Target mean nearest-neighbour distance of TaCo2Ru (P4/mmm): determination of the shear strain between [001] and [110]

Target: a mean nearest-neighbour distance of 2.594 Å for TaCo2Ru (P4/mmm), within 0.002 Å, set by shear strain between [001] and [110]. Runs use PBE in CP2K 2026.2. Calculations are available only at 0, +1.5, +3 and +4.5 %.

The first run, at 0 %, gives 2.636 Å. With the first run at an extreme setting giving too high a value, the search can continue on one side only. It continues with +1.5 %, which gives 2.622 Å. A straight line through the last two runs reaches the target at about +4.5 %. The nearest available setting, +4.5 %, gives 2.594 Å. The target 2.594 Å is met within the tolerance, which ends the search after three runs.